The task is to find the pressure at which ZrTi2GeO8 (Cm) has an effective electron mass of 1.10 mₑ, to within 0.01 mₑ. The calculations use r2SCAN in GPAW. Only the following settings are available for runs: 0, 2.5, 5 and 10 GPa.

We begin at 0 GPa and obtain 1.20 mₑ. The result at the extreme setting exceeds the target, which leaves settings on a single side. Of these, 2.5 GPa is the next to run, and it returns 1.17 mₑ. From a straight line through the last two points we estimate 8.3 GPa. The closest setting available is 10 GPa, giving 1.10 mₑ. The value falls within the tolerance, so no further runs are needed. In all, the search took three runs.

The runs discussed so far are summarised below, in the sequence in which they were performed.

| pressure (GPa) | electron mass (mₑ) |
|---|---|
| 0 | 1.20 |
| 2.5 | 1.17 |
| 10 | 1.10 |